# A crystal with a chosen change in volume per atom among bismuth-doped crystals

Which of 11 bismuth-doped crystals has a change in volume per atom of 2.95 %, within 0.20 %? Each candidate is calculated in turn. The calculations use r2SCAN in VASP. Each candidate already has a calculated distance to the site's neighbours. The values are as follows.

\begin{tabular}{lrrr}
\hline
candidate & crystal structure & defect & mean distance to neighbours (Å) \\
\hline
GeO2 & P4\_2/mnm & Bi-doped, cell of 24 atoms & 2.13 \\
TaNbVN3 & R3 & Bi-doped, cell of 24 atoms & 2.39 \\
Mg2Si2AsP3 & C2 & Bi-doped, cell of 64 atoms & 2.69 \\
HfTi2CN2 & P-3m1 & Bi-doped, cell of 24 atoms & 2.38 \\
MgZnCdTe3 & P3m1 & Bi-doped, cell of 36 atoms & 2.83 \\
Sb4Te5Se & P-1 & Bi-doped, cell of 30 atoms & 3.09 \\
Mg2InSbN4 & Pmn2\_1 & Bi-doped, cell of 32 atoms & 2.12 \\
Pb7Se2S5 & P-1 & Bi-doped, cell of 28 atoms & 2.91 \\
Si3Ge3SnC & Pmm2 & Bi-doped, cell of 32 atoms & 2.65 \\
TiTaCN & R3m & Bi-doped, cell of 28 atoms & 2.36 \\
HfSn3O8 & Cmmm & Bi-doped, cell of 24 atoms & 2.21 \\
\hline
\end{tabular}

Among bismuth-doped crystals, a larger distance to the site's neighbours mostly goes with a smaller change in volume per atom. Earlier results show this. The choice of candidate follows from it. A first calculation for Bi-doped Si3Ge3SnC gives 1.05 %. Too low. The next pick is Bi-doped HfTi2CN2, whose distance to the site's neighbours is smaller, at 2.38 Å. The result is 6.00 %. Too high. The next pick is Bi-doped TaNbVN3, whose distance to the site's neighbours is larger, at 2.39 Å. The result is 3.82 %. In total, three runs were made. None produced the wanted crystal. Judging by the results and the guiding rule, the distance to the site's neighbours sought lies between 2.39 Å and 2.65 Å. No remaining candidate has a distance to the site's neighbours in that span. The closest value, 3.82 %, belongs to Bi-doped TaNbVN3.